Search over biaxial strain in the (001) plane for a wanted mean nearest-neighbour distance in In6IrSi2O8 (Fm-3m)

Search over biaxial strain in the (001) plane for In6IrSi2O8 (Fm-3m), target mean nearest-neighbour distance 1.990 Å within 0.001 Å, using PBE in VASP. Settings other than -3.6, -2.4, -1.2 and 0 % cannot be run.

Run 1, at -2.4 %, gives 1.984 Å.

Value too low. Because stretching a crystal usually moves its atoms apart, the search moves to -1.2 %. Result: 1.988 Å.

Not yet there, so further on to 0 %: 1.993 Å.

Between -1.2 % and 0 % the result crosses the target of 1.990 Å, but both miss the tolerance, and there is no setting between them. Best result: 1.988 Å, for -1.2 %. A straight line between the two reaches the target near -0.7 %.